For SiO2 (rutile), the biaxial strain in the (110) plane is varied until the calculated minimum direct gap equals 7.35 eV within 0.07 eV. All runs use HSE06 in VASP. Structural relaxation was done separately, with PBEsol, before the properties were calculated. Calculations are available only at the settings 0, +1, +2 and +3 %.

Starting at 0 %, the calculation produces 7.49 eV. First run: extreme setting, value too high. Only the settings on one side remain, so +1 % comes next. Result: 7.15 eV. Between the neighbouring settings 0 % and +1 %, the result passes the target of 7.35 eV, but neither setting gives a value within the tolerance. The closest result, 7.49 eV, belongs to 0 %. A linear estimate between the two puts the target at about +0.4 %.